Here is the question. At which biaxial strain in the (0001) plane does the volume per atom of Sc2GaInO6 (P-3m1) reach 11.83 Å³, within 0.03 Å³? We answer it with PBEsol calculations in Quantum ESPRESSO. Nothing between the listed points is computed. The available settings are -1.6, -0.8, 0, +0.8 and +1.6 %.

Start with 0 %. The value comes out at 12.10 Å³. The value came out too high. What we know is that stretching a crystal usually gives it more volume. So -0.8 % is the sensible next step. It gives 11.97 Å³. The last two runs define a straight line. That line reaches the target around -1.66 %. So we go to -1.6 %, which gives 11.84 Å³. That result falls inside the tolerance. The search ends here, with three runs in total.